We have 9 crystals that contain tungsten and want one whose volume per atom is 17.6 Å³, give or take 0.2 Å³. The volume per atom is calculated with PBE+D3(BJ) in VASP, one candidate at a time.

The table gives the known mean atomic mass of each candidate.

```json
[
  {"candidate": "NbW3Se6S2", "structure": "Pm", "mean atomic mass (u)": 98.53},
  {"candidate": "W2Te3Se", "structure": "Pm", "mean atomic mass (u)": 138.24},
  {"candidate": "HfW3Te3Se5", "structure": "Pm", "mean atomic mass (u)": 125.64},
  {"candidate": "ReWMo2S8", "structure": "Imm2", "mean atomic mass (u)": 68.20},
  {"candidate": "WMo2Se4S2", "structure": "Cm", "mean atomic mass (u)": 83.97},
  {"candidate": "WMo3Se5S3", "structure": "Pm", "mean atomic mass (u)": 80.23},
  {"candidate": "NbWMoS6", "structure": "P1", "mean atomic mass (u)": 62.78},
  {"candidate": "TaW2SnSe8", "structure": "Pmm2", "mean atomic mass (u)": 108.26},
  {"candidate": "WMoTe2SeS", "structure": "Pmn2_1", "mean atomic mass (u)": 107.67}
]
```

Earlier results for crystals that contain tungsten show that those with a higher mean atomic mass mostly have a larger volume per atom. We use this to guide the choice.

First up is WMoTe2SeS, with a volume per atom of 21.4 Å³. The result is above the target, so the next pick has a lower mean atomic mass. That is NbWMoS6, with 62.78 u, and it gives 17.5 Å³. This is the one we were looking for, found after two runs.